Among crystals of space group R3, one crystal with the wanted band gap

This search covers 8 crystals of space group R3. The target is a band gap of 2.43 eV, within 0.20 eV, calculated with PBE in VASP for one candidate at a time.

Known values of the mean atomic mass for the candidates are as follows.

```
candidate       mean atomic mass (u)
Na3LiNb2Sb2O12                 34.86
ScCuSn2O6                      44.19
AlGa5N6                        38.30
ZnCd5Se6                       91.77
LaSc2GaO6                      39.45
TaV2MoS6                       57.11
LaFe2SbO6                      46.84
LaSc3O6                        36.98
```

Among crystals of space group R3, a higher mean atomic mass has in earlier results mostly gone with a smaller band gap. The search makes use of this. First, AlGa5N6 is calculated, giving 2.09 eV. As the value is below the target, Na3LiNb2Sb2O12 is tried next, having a lower mean atomic mass (34.86 u). It yields 2.47 eV. This crystal fulfils the requirement. No further candidates are examined.